# Selecting a crystal by mean nearest-neighbour distance from a set of crystals of space group Cm that contain arsenic

The task is to pick from 15 crystals of space group Cm that contain arsenic the one whose mean nearest-neighbour distance comes within 0.020 Å of 2.771 Å. Calculations with PBEsol in VASP 6.6.1 are run for one candidate at a time.

For each candidate we already know the mean atomic mass, as shown in the following table.

```
candidate      mean atomic mass (u)
AlGa2In2As3P2                  68.3
Al7InSb2As2P4                  51.3
Al4Ga2AsP5                     39.8
AlGa3In2As3P3                  65.3
GaIn4Sb3AsP                   100.0
Al2AsP                         40.0
Al5As3P2                       42.2
AlGa2In2As5                    77.1
Ga4SbAs3                       78.2
Al2Ga2As3P                     56.1
BiAs3Te3                      116.6
Al3As2P                        43.6
In6Sb5As                      114.4
Al3SbAsP                       51.4
Al2GaIn3As3N3                  61.2
```

For crystals of space group Cm that contain arsenic, earlier results indicate that mean atomic mass and mean nearest-neighbour distance mostly rise together: those with a higher mean atomic mass tend to have a larger mean nearest-neighbour distance. We let this steer the search.

1. We start with Al3SbAsP, for which the calculation gives 2.437 Å.
2. This is too low, so we turn to a crystal with a higher mean atomic mass: GaIn4Sb3AsP, whose mean atomic mass is 100.0 u. It gives 2.592 Å.
3. We are below the target and therefore move to a higher mean atomic mass. For BiAs3Te3, at 116.6 u, we find 2.838 Å.
4. The straight line through the two latest results meets the target at a mean atomic mass of about 112.1 u. Among the remaining crystals In6Sb5As, with 114.4 u, is closest, and its result is 2.762 Å.

With this result the search ends, since the crystal matches the target of 2.771 Å.